For ZnPd (P4/mmm), the strain along [001] under uniaxial stress is sought at which the uniaxial stress comes to 0.6 GPa within 0.1 GPa. The runs use PBEsol in GPAW. Calculations are available only at the following settings: -1.6, -0.8, +0.8 and +1.6 %.

The run at -1.6 % comes first and gives -1.2 GPa. The value so far is too low. Since more stretching needs more tensile stress, the next run uses +0.8 %, which gives 0.6 GPa. The target of 0.6 GPa is thus met within the tolerance, and the search stops here.